The question is at which share of In replaced by Ga the lattice parameter a of In2Se3 (P-3m1) reaches 3.787 Å, within 0.010 Å. I answered it with r2SCAN+D3(BJ) calculations in VASP. The set of possible settings is fixed: 0, 66.7, 83.3 and 100 %.

At 0 %, the first calculation gives 3.957 Å. The opening run was at the limit of the settings and gave too high a value. All other settings are therefore on the same side, and 66.7 % came next. It returned 3.791 Å. That is within the tolerance, so the search stops here.